The task is to find which of 11 crystals that contain aluminium has a Sommerfeld coefficient of 5.455 mJ/(K²·mol of atoms), within 0.040 mJ/(K²·mol of atoms). For this, the Sommerfeld coefficient of one candidate after another is calculated with PBEsol+DMFT, using w2dynamics. A different method, r2SCAN, had been used to relax the crystal structures before these calculations were made. The calculations assume a paramagnet at 600 K.

The quasiparticle mass enhancement of each candidate is known from earlier calculations and is listed in the following table.

```
candidate    structure  mass enhancement
Al4GaCo5        P4/mmm             1.423
TaAlNi2        Heusler             1.193
NbAl            P4/mmm             1.100
NbAl              Cmmm             1.096
Al5Mo           P6_322             1.058
AlCuMo            Imma             1.102
AlCo2AgTe4       I-42m             2.585
Al4Ni3Ag          Cmmm             1.117
Al2NiCu3O6        C2/m             1.045
Al4CoIr2          R-3m             1.218
AlPd3       Cu3Au type             1.071
```

The choice of candidates can be guided by earlier results for crystals that contain aluminium. In those, the Sommerfeld coefficient was mostly larger when the quasiparticle mass enhancement was larger.

The calculation is first made for Al5Mo, giving 0.434 mJ/(K²·mol of atoms). The value is too low. The next candidate is therefore AlCo2AgTe4, whose quasiparticle mass enhancement of 2.585 is larger, and 5.477 mJ/(K²·mol of atoms) is found for it. With this crystal the target is reached, so no further candidates need to be calculated.